# Finding the right strain along [001] under uniaxial stress for a target mean nearest-neighbour distance of Ga3AlN4 (Cm)

Using SevenNet-0 in SevenNet, we search for the strain along [001] under uniaxial stress that gives Ga3AlN4 (Cm) a mean nearest-neighbour distance of 1.938 Å, within a tolerance of 0.001 Å. Calculations can be done at -3, -1.5, 0, +1.5 and +3 % and at no other settings.

Starting at 0 %, we obtain 1.934 Å. The current value is too low. From physics, stretching a crystal usually moves its atoms apart, so the search moves on to +1.5 %. The result is 1.940 Å. No setting works here. The settings 0 % and +1.5 % are neighbours, and the target 1.938 Å falls between their results without either being close enough. The best we can do is +1.5 %, at 1.940 Å. Interpolating linearly, the target would be hit at about +1.0 %.